Selecting from crystals of space group C2/m by longitudinal speed of sound

Which of 12 crystals of space group C2/m has a longitudinal speed of sound of 11.390 km/s, within 0.100 km/s? The longitudinal speed of sound is calculated with PBEsol in the unnamed code, one candidate at a time.

From earlier calculations, the mean nearest-neighbour distance of every candidate is already known.

| candidate | mean nearest-neighbour distance (Å) |
|---|---|
| Cs2BiSbTe4 | 3.26 |
| SrCaZn4P4 | 2.52 |
| Nb2S5 | 2.29 |
| Sr4MnPdO6 | 2.13 |
| Si4Ge | 2.36 |
| Zn2AlGa2InO8 | 1.97 |
| Zn6Se5S | 2.57 |
| Co2NiCuSn4 | 2.54 |
| SiC | 1.75 |
| MgTa2O6 | 1.88 |
| Al2CuRh | 2.56 |
| GaIn2Cu3O6 | 1.90 |

The choice rests on earlier results for crystals of space group C2/m, in which a larger mean nearest-neighbour distance mostly comes with a lower longitudinal speed of sound. The first candidate is Al2CuRh, and its longitudinal speed of sound comes out as 5.858 km/s. The value falls short, so the next candidate has a smaller mean nearest-neighbour distance: SiC (1.75 Å), giving 11.408 km/s. This crystal is the one that was looked for, so the search ends here.